# The share of P replaced by As at which Al2B3P5 (Cm) reaches the wanted formation energy

The question was at which share of P replaced by As the formation energy of Al2B3P5 (Cm) reaches -0.144 eV/atom, to within 0.007 eV/atom. I've tried to answer it with PET-MAD-S 1.6+D3(BJ) calculations in UPET 0.3.1. The calculations can only be run at 0, 40, 60, 80 and 100 %.

To begin with I did a run at 60 % and got -0.195 eV/atom. Too low, then, though from one point there's no telling which way to go. I therefore did a second run at 80 %, which came out at -0.159 eV/atom. That was the right direction but not far enough. Continuing to 100 % gave -0.126 eV/atom. None of the available settings gets within the tolerance. The target of -0.144 eV/atom sits between the results for 80 % and 100 %, adjacent settings, and the better of them is 80 % with -0.159 eV/atom. A linear interpolation suggests the target would be reached at about 89 %.